**Looking through crystals that contain hafnium for a target value of volume per atom**

Question: which of 13 crystals that contain hafnium has a volume per atom of 27.65 Å³, within 0.40 Å³? The volume per atom is calculated for one candidate at a time, with PBE+D3(BJ) in VASP 6.6.1. Already available for all candidates is the mean atomic mass:

```
candidate	mean atomic mass (u)
Hf2TeSe2S (P3m1)	112.43
Hf3TiTe8 (P2/m)	133.68
Hf5Te2Se2S6 (Cm)	99.86
Hf2W2SeS7 (Pm)	85.67
HfNbMo2S8 (P-6m2)	59.98
HfCl2F2 (Cmmm)	57.48
ZrHfTi2O8 (Pmm2)	41.12
HfPt3Se7S (Pm)	112.38
ZrHfCl8 (P-1)	55.33
HfTiPtSe6 (P3m1)	99.47
HfTaVS6 (P3m1)	66.97
HfTiSeS3 (P3m1)	66.92
HfI4 (P2/c)	137.22
```

Guide for the choice: in earlier results for crystals that contain hafnium, mean atomic mass and volume per atom mostly rise together.

First candidate: HfTiPtSe6, with a volume per atom of 21.85 Å³.

The result lies below the target. The next candidate therefore has a higher mean atomic mass: Hf3TiTe8, at 133.68 u, which gives 27.66 Å³.

It meets the target of 27.65 Å³. This is the crystal sought.